Among 14 crystals that contain zinc, the search looks for an effective electron mass of 0.21 mₑ, within 0.01 mₑ. Each candidate receives its own calculation with SCAN in VASP 6.6.1. The geometries rest on a prior relaxation with r2SCAN, a different method from the one used for the values.

The following table gives the band gap of each candidate from earlier calculations.

<table>
<tr><th>candidate</th><th>band gap (eV)</th></tr>
<tr><td>MgZnHgTe3 (Imm2)</td><td>0.84</td></tr>
<tr><td>Zn2CdS3 (I-4m2)</td><td>2.07</td></tr>
<tr><td>ZnCdGe2O6 (R3)</td><td>1.83</td></tr>
<tr><td>MgZn2CdTe4 (P-4m2)</td><td>1.52</td></tr>
<tr><td>Zn5HgSe2S4 (Cm)</td><td>1.26</td></tr>
<tr><td>ZnCd3Te3Se (R3m)</td><td>0.68</td></tr>
<tr><td>HfZn4SnO8 (P2/m)</td><td>2.19</td></tr>
<tr><td>Zn5HgTe6 (Cm)</td><td>1.01</td></tr>
<tr><td>Zn5TeSe2S2 (I-4m2)</td><td>1.55</td></tr>
<tr><td>Zn2Ge2AsP3 (C2)</td><td>1.29</td></tr>
<tr><td>ZnGa2S4 (I-4)</td><td>2.87</td></tr>
<tr><td>ZnHgS2 (Cm)</td><td>0.76</td></tr>
<tr><td>Zn2TeSe (Pm)</td><td>1.34</td></tr>
<tr><td>Zn3SeS2 (Cm)</td><td>2.22</td></tr>
</table>

For crystals that contain zinc, earlier results link a larger band gap to a larger effective electron mass in most cases. The choice of the next candidate follows this trend.

Starting with ZnCd3Te3Se, the search obtains 0.08 mₑ. That is too low, so the next candidate has a larger band gap: ZnCdGe2O6, with a band gap of 1.83 eV. It gives 0.22 mₑ. ZnCdGe2O6 meets the target with 0.22 mₑ, after two runs.